Goal for K2S (antifluorite): find the pressure that gives a band gap of 2.53 eV, to within 0.02 eV. Runs are done in Quantum ESPRESSO 7.5 at the PBEsol level. The available settings are 0, 1.5, 3 and 6 GPa, and no others can be run.

The first setting tried is 0 GPa, which gives 2.37 eV. With the first run at the end of the range and the result too low, the search can only go one way. 1.5 GPa comes next and gives 2.52 eV. Close enough to 2.53 eV. Stopped after two runs.